For MgGa2GeN4 (Pmm2), we want to find the biaxial strain in the (001) plane at which the mean nearest-neighbour distance comes to 1.8785 Å, within 0.0010 Å. We answer this with calculations using PET-MAD-S 1.6 in UPET 0.3.1. The settings available to us are limited to -2, -1, 0, +1 and +2 %, so the search has to stay within these values.

The first run, at 0 %, gives 1.8828 Å.

At this point the result is too high. Here a basic fact helps us: stretching a crystal usually moves its atoms apart. Following it, we choose -2 % for the next run and obtain 1.8733 Å.

A linear estimate from the last two runs puts the target at about -0.9 %. The nearest setting we can use is -1 %, which gives 1.8780 Å.

That result lies within the tolerance, and we can stop here. The search took three runs.

To keep track of the steps, all runs are collected here in the order they were carried out.

| strain (%) | mean nearest-neighbour distance (Å) |
|---|---|
| 0 | 1.8828 |
| -2 | 1.8733 |
| -1 | 1.8780 |